### The volume per atom of AlInO3 (R32) as a function of share of Al replaced by Ga

The aim is to determine at which share of Al replaced by Ga the volume per atom of AlInO3 (R32) reaches 11.66 Å³, within 0.04 Å³. This is addressed with calculations at the PBE level in VASP. Calculations are available only at 0, 25, 50, 75 and 100 %.

Initially, a run is made at 50 %. It returns 11.26 Å³. The value lies below the target, but with only one point the direction in which to proceed is undetermined. A run at 75 % gives 11.46 Å³. A straight line through the last two runs reaches the target at about 100 %. The nearest available setting lies at 100 %, where the result is 11.65 Å³. With this result inside the tolerance, the search is complete after three runs.